Identifying a crystal with a specified formation energy among crystals of space group R3

The aim of this search is to find which of 9 crystals of space group R3 has a formation energy of -1.222 eV/atom, within 0.100 eV/atom. The formation energy is calculated for one candidate at a time with PBEsol in Quantum ESPRESSO.

Earlier calculations provide the mean nearest-neighbour distance for every candidate, as set out in the following table.

```
candidate   mean nearest-neighbour distance (Å)
Co3PtSi4                                  2.340
KLi3Nb4O12                                1.959
Fe3PdIr3                                  2.576
Ta2VMoO6                                  2.023
Ti3AlO6                                   1.937
LiV2HO6                                   1.660
Al3GaSe6                                  2.518
NaLiBi2O6                                 2.116
Mg2HfTiO6                                 1.962
```

Earlier results for crystals of space group R3 show that those with a larger mean nearest-neighbour distance mostly have a higher formation energy, and this guides the choice of candidates.

1. The search started from Ti3AlO6, for which the calculated formation energy is -2.970 eV/atom.
2. As the value is too low, the search moved to a larger mean nearest-neighbour distance, taking Co3PtSi4 (2.340 Å). The outcome was -0.595 eV/atom.
3. The result lies above the target. Accordingly, NaLiBi2O6 was selected, whose mean nearest-neighbour distance of 2.116 Å is smaller. Its calculation yielded -1.162 eV/atom.

The result matches the target of -1.222 eV/atom, so this is the crystal that was looked for.